Finding the thickness of a film with (100) faces at which IrSbTe (Pca2_1) reaches a target surface energy

We want the thickness of a film with (100) faces at which IrSbTe (Pca2_1) has a surface energy of 1.084 J/m², give or take 0.005 J/m². To find it we run PBEsol calculations with VASP 6.6.1. Keep in mind, though, that runs are possible at 6.4, 9.6, 12.8 and 16 Å and nowhere in between.

First we try 16 Å. That gives 1.190 J/m². The first run lay at the limit of the available settings, and its value is too high. Of the settings left, 9.6 Å is taken next. The result is 1.164 J/m². That moved the right way but not far enough, so we go further, to 6.4 Å, and get 1.085 J/m². This lands close enough to 1.084 J/m², so we are done after three runs.